We have 13 crystals that contain germanium and want the one whose band gap is 1.91 eV, within 0.08 eV. Each candidate gets its own AM05 calculation in SIESTA, one after another.

Each candidate's mean nearest-neighbour distance is already known from earlier calculations, and the table below lists them:

```
candidate,structure,mean nearest-neighbour distance (Å)
Si5Ge,I-4m2,2.3736
Li2ZnGe,F-43m,2.6337
Mg4SiGeO8,P3m1,1.8215
CdGeO3,R-3,1.9766
Ge3SeS2,P-3m1,2.7203
ZrGeO4,Cmmm,1.9607
Ni2Pt2Si3Ge,Pm,2.3294
Ni2Pd2Si3Ge,Pm,2.3387
Si2GeSnO8,Cmm2,1.8256
Sc2GeTe3Se,Imm2,2.7664
ZnGeN2,Pna2_1,1.9086
Si5Ge2C3,R3m,2.0637
GeSn3O8,R3m,1.8512
```

We lean on earlier results for crystals that contain germanium here, which show that those with a larger mean nearest-neighbour distance mostly have a smaller band gap. The first candidate is Si5Ge2C3, with a band gap of 0.00 eV. The value is too low. The next choice is therefore Mg4SiGeO8, which has a smaller mean nearest-neighbour distance of 1.8215 Å, and its result is 3.74 eV. Drawing a straight line through the last two points, the target should sit near a mean nearest-neighbour distance of 1.9400 Å. The closest remaining candidate is ZrGeO4, at 1.9607 Å, which gives 1.12 eV. Following a straight line through the last two results lands at a mean nearest-neighbour distance near 1.9187 Å. ZnGeN2, at 1.9086 Å, is the nearest remaining match, and it gives 1.94 eV. So this is the crystal we were looking for.